## Locating, among films with (100) faces, a crystal of given ionisation energy

Among 11 films with (100) faces, I looked for one with an ionisation energy of 5.73 eV within 0.10 eV, calculating the ionisation energy with HSE06@PBE in GPAW 26.7.0 for one candidate at a time. For the geometries, I used structures relaxed beforehand with a different method, r2SCAN.

The band gap of every candidate is known from earlier calculations and is given in the following table.

| candidate | crystal structure | film | band gap (eV) |
|---|---|---|---|
| AlInP2(100) | P-4m2 | 6.0 Å | 1.141 |
| KAuS(100) | Cmcm | 12.5 Å | 2.966 |
| AlGa2N3(100) | Cmc2_1 | 14.2 Å | 3.629 |
| AlGa4As4P(100) | Imm2 | 6.0 Å | 0.924 |
| GeO2(100) | rutile | 6.6 Å | 4.148 |
| InTlS2(100) | I4/mcm | 11.6 Å | 1.670 |
| HfO2(100) | P4_2/nmc | 8.9 Å | 4.855 |
| CsAuBr3(100) | I4/mmm | 11.5 Å | 1.615 |
| GaB2N3(100) | Imm2 | 6.8 Å | 3.367 |
| HfGeO4(100) | Cmmm | 6.5 Å | 3.428 |
| GeSnO4(100) | P-42_1m | 9.2 Å | 3.340 |

The choice of candidates was guided by earlier results for films with (100) faces, in which a larger band gap was mostly accompanied by a higher ionisation energy. I began with CsAuBr3(100) and found an ionisation energy of 6.71 eV. With the result too high, I selected AlGa4As4P(100), which has a smaller band gap of 0.924 eV. It yielded 5.57 eV. A straight line through the last two results puts the target at a band gap of about 1.021 eV. Of the remaining candidates, AlInP2(100) comes closest, at 1.141 eV, and it gave 5.77 eV. The crystal thus meets the criterion, and the search was complete after three runs.